# Finding the biaxial strain in the (110) plane that gives TiS2 (Fd-3m) a chosen volume per atom

Suppose we want the volume per atom of TiS2 (Fd-3m) to be 19.136 Å³, within 0.060 Å³. At which biaxial strain in the (110) plane does this happen? We find out through calculations with r2SCAN, run in VASP. Only -2, -1, 0, +1 and +2 % are available as settings for the runs, and any answer must be chosen from among them.

We begin with a first run at 0 %, which gives 19.664 Å³. Since the result so far is too high and since stretching a crystal usually gives it more volume, the sensible next step is −1 %. Running it gives 19.387 Å³. A straight line through the last two runs reaches the target at about −1.9 %. The nearest setting available is −2 %, and it gives 19.114 Å³. The result lies within the tolerance, which means the search is finished. Reaching 19.136 Å³ took three runs.